**Finding the isotropic strain that gives SiC (P6_3mc) a chosen width of the top valence band**

This section determines the isotropic strain that brings the width of the top valence band of SiC (P6_3mc) to 2.50 eV within 0.01 eV. The calculations use PBE in the unnamed code. The calculations cover only the settings -3, -2.25, -1.5, -0.75 and 0 %.

We begin at −0.75 % and obtain 2.46 eV. The result lies below the target. Since a single run does not show the direction, we try −2.25 % next and obtain 2.53 eV. A straight line through the last two runs reaches the target at about −1.61 %. The nearest available setting is −1.5 %, and it gives 2.49 eV. After three runs, the setting −1.5 % yields 2.49 eV and so meets the target.

The table below collects the runs just described and keeps the order in which they were carried out.

```
strain (%)  top valence band width (eV)
−0.75                              2.46
−2.25                              2.53
−1.5                               2.49
```